The task is to determine the pressure that brings the density of WMoO6 (P4/mmm) to 5.858 g/cm³ within 0.020 g/cm³. All runs use r2SCAN in VASP 6.6.1. The accessible settings are limited to 0, 4, 8 and 16 GPa.

A first calculation at 16 GPa returns 6.021 g/cm³.

Pressure raises the density. With the value too high, this points to 8 GPa as the next setting. Result: 5.860 g/cm³.

This satisfies the tolerance, so no further runs are needed. Total: two runs.